## Selecting from films with (110) faces that contain ruthenium by work function

Task: among 10 films with (110) faces that contain ruthenium, find one whose work function is 4.863 eV, within 0.020 eV. Candidates are computed one after another. We use PBEsol in the unnamed code.

From earlier calculations we have the following mean nearest-neighbour distances.

| candidate | crystal structure | film | mean nearest-neighbour distance (Å) |
|---|---|---|---|
| ScTaRu2(110) | Heusler | 8.9 Å | 2.6062 |
| TiNbRu2(110) | – | 9 Å, Ru at the surface | 2.6023 |
| Al5Ni2PtRu2(110) | P4/mmm | 4.3 Å | 2.4844 |
| CoRu2Sn(110) | Heusler | 6.5 Å | 2.5568 |
| ZrRu(110) | CsCl type | 18.3 Å | 2.7531 |
| LiIn2Ru(110) | Heusler | 9.1 Å | 2.7356 |
| Ta5RuW4(110) | P4/mmm | 9.0 Å | 2.6907 |
| Al5CoRu4(110) | P4/mmm | 6.3 Å | 2.5246 |
| Ti7Ru14Si5Sn2(110) | – | 15 Å, Sn at the surface | 2.5406 |
| CoNiPtRu(110) | P4mm | 3.7 Å | 2.4234 |

Earlier results for films with (110) faces that contain ruthenium show a pattern. Those with a larger mean nearest-neighbour distance mostly have a smaller work function. This guides the choice.

TiNbRu2(110) is calculated first. Its work function is 4.536 eV. The result lies below the target. So we move to a smaller mean nearest-neighbour distance. Al5Ni2PtRu2(110), with 2.4844 Å, gives 4.851 eV. This matches the target of 4.863 eV. The crystal sought is found after two runs.